**Adjusting the pressure to set the lattice parameter c of In7Cu2Ag2Au (P2)**

Calculations with PBEsol in CP2K were made to find at which pressure the lattice parameter c of In7Cu2Ag2Au (P2) would come to 5.4144 Å, with a tolerance of 0.0080 Å. Only the settings 0, 2, 4 and 6 GPa were open to calculation.

Starting at 0 GPa, the calculation gave 5.4325 Å. Because pressure usually shortens the lattice parameters, and the value up to this point was too high, 2 GPa was taken as the next setting. It yielded 5.3947 Å. Neither of the neighbouring settings 0 GPa and 2 GPa gave a result within the tolerance, although the target of 5.4144 Å lay between them. Of the two, 0 GPa was closer, with 5.4325 Å. By a straight line between the results, the target corresponded to about 1.0 GPa.